r2SCAN calculations with the unnamed plane-wave code locate the biaxial strain in the (110) plane giving Al2Pt (antifluorite) a Fermi velocity of 9.87 ×10⁵ m/s (tolerance 0.02 ×10⁵ m/s). Calculations are available only at 0, +1.5, +3 and +4.5 %.

The run at 0 % returns 10.36 ×10⁵ m/s.

The first run, at an extreme setting, gave a value too high, so only settings on one side remain. +1.5 % is next and gives 10.24 ×10⁵ m/s.

Moving further in the same direction, to +4.5 %, yields 9.87 ×10⁵ m/s.

This meets the target of 9.87 ×10⁵ m/s within tolerance, ending the search after three runs.